### Finding the strain along [111] under uniaxial stress that gives MnS2 (Fd-3m) a chosen volume per atom

The aim is a volume per atom of 17.106 Å³ for MnS2 (Fd-3m), within 0.008 Å³, and the setting to vary is the strain along [111] under uniaxial stress. Each run is a PBEsol calculation in Quantum ESPRESSO 7.5. My calculations are limited to the following settings: -0.75, 0, +0.75 and +1.5 %.

I begin at +0.75 %, which gives 17.123 Å³. The current result is too high. I use the fact that stretching a crystal usually gives it more volume, so 0 % is the natural next step. It gives 17.085 Å³. Between 0 % and +0.75 % there is no further setting to try, and the target 17.106 Å³ lies between their results. Neither result is within the tolerance. I take +0.75 % as the closest, giving 17.123 Å³, and estimate by a straight line that +0.41 % would hit the target.